# Finding the thickness of a film with (010) faces at which Ta2NbCN2 (Amm2) reaches a target density of states near the Fermi level

To determine at which thickness of a film with (010) faces the density of states near the Fermi level of Ta2NbCN2 (Amm2) comes to 1.03 states/eV per atom (within 0.03 states/eV per atom), we performed a series of PBE calculations with Quantum ESPRESSO 7.5. Runs can be carried out only at 4.6, 9.2, 13.8 and 18.5 Å, with no intermediate settings.

A first calculation at 18.5 Å gives a value of 0.37 states/eV per atom. With the first run placed at one end of the range of settings and its result too low, all remaining candidates lie on a single side. Among them, 9.2 Å comes next, and it gives 0.49 states/eV per atom. The value approaches the target but does not yet reach it. Going further, to 4.6 Å, gives 1.02 states/eV per atom. With this result inside the tolerance, the search stops, having taken three runs in total.

A full record of these runs, arranged in the order in which they were performed, is given in the table that follows.

```
thickness (Å)  DOS within 0.2 eV of the Fermi level (states/eV per atom)
18.5                                                                0.37
9.2                                                                 0.49
4.6                                                                 1.02
```